### Finding the biaxial strain in the (0001) plane that gives GaS (P6_3/mmc) the required minimum direct gap

We want the biaxial strain in the (0001) plane at which GaS (P6_3/mmc) has a minimum direct gap of 1.97 eV, to within 0.05 eV. The runs below use r2SCAN+D3(BJ) in VASP 6.6.1. Before these calculations, all structures had been relaxed with PBE+D3(BJ). For this question, the choice is limited to -1, 0, +1 and +2 %, since those are the only settings at which runs are possible.

At 0 %, the result is 2.07 eV.

Since the value is too high and one run says nothing about direction, we add a run at +1 %, which yields 1.82 eV.

This search finds no acceptable setting. The results for the adjacent settings 0 % and +1 % lie on either side of 1.97 eV, and both fall outside the tolerance. 0 % is closer, with 2.07 eV. By linear interpolation, the target corresponds to roughly +0.4 %.